The density of crystals of space group P-6m2 that contain germanium: a screening

Among 9 crystals of space group P-6m2 that contain germanium, we look for one that reaches a density of 6.73 g/cm³, within 0.20 g/cm³, calculating each candidate with PBEsol in VASP. The table below lists the mean atomic mass of each candidate, which is already known:

```
candidate,mean atomic mass (u)
NiPd2RuGe2,86
ZrGeN2,48
Ti2Co2SiGe,52
HfNi6Si3Ge3,64
Ni2GeP,55
TiNi6Si3Ge3,54
PtGe,134
ZrNi6Si3Ge3,57
MgGeN2,31
```

Earlier results for crystals of space group P-6m2 that contain germanium show that those with a higher mean atomic mass mostly have a higher density, and this guides the choice of the next candidate. A first calculation for TiNi6Si3Ge3 yields 7.30 g/cm³. A lower mean atomic mass should bring the value down, so we try ZrGeN2 (48 u) and find 6.41 g/cm³. Since the value is too low, we choose Ti2Co2SiGe, with a higher mean atomic mass of 52 u. The calculation gives 6.61 g/cm³. With this result, the search has found the crystal it needs.